Among 10 crystals of space group Cm, I looked for one with a volume per atom of 25.20 Å³ within 0.70 Å³, calculating the volume per atom with r2SCAN+D3(BJ) in the unnamed code for one candidate at a time. I list below the mean atomic mass of each candidate, which is known in advance.

```
candidate,mean atomic mass (u)
Sb6Te4Se4S,106
B2AsP,32
TaWMoS6,73
Si5Ge2C5,29
ZrHf3TeSe3S4,93
ScAlIn2O6,40
WMoTe2S2,100
GaInAsP,73
AlGaAsP,51
AlGaTe5,105
```

Among crystals of space group Cm, a higher mean atomic mass has in earlier calculations mostly gone together with a larger volume per atom, and I relied on this to choose the next candidate.

1. I began with GaInAsP and found a volume per atom of 23.83 Å³.
2. With the result too low, I selected ZrHf3TeSe3S4, which has a higher mean atomic mass of 93 u. It yielded 24.81 Å³.

This matches the target of 25.20 Å³ within the tolerance, so the search ended here after two runs.